Task: determine the biaxial strain in the (11-20) plane for which the density of TiB2 (P6/mmm) equals 4.665 g/cm³ to within 0.010 g/cm³, using PBEsol calculations in VASP. The runs are restricted to -3, -2, -1 and 0 %, and no other settings are available.

Run 1 at 0 %: 4.588 g/cm³. The current result is too low. Given that stretching a crystal usually lowers its density, -2 % is the sensible next choice, and it yields 4.751 g/cm³.

A straight line through the two latest results meets the target near -0.9 %, so the next run is at -1 %: 4.669 g/cm³. This falls within the tolerance, which ends the search.